# Solution sheet: strain along [0001] under uniaxial stress and the density of Y2Te2O (P-6m2)

The target is a density of 5.408 g/cm³ for Y2Te2O (P-6m2), within 0.008 g/cm³. The setting to vary is the strain along [0001] under uniaxial stress. Each run uses PBE in ABINIT 10.8.3. The choice of setting is limited to -2, -1, 0, +1 and +2 %.

At +2 %, the first run gives 5.253 g/cm³.
The result is too low. Recall that stretching a crystal usually lowers its density. We therefore try 0 % and get 5.333 g/cm³.
The last two runs give a straight line. It reaches the target at about -1.9 %. We run at -2 %, the nearest setting, and get 5.410 g/cm³.
This is within the tolerance of the target value. We stop here after three runs.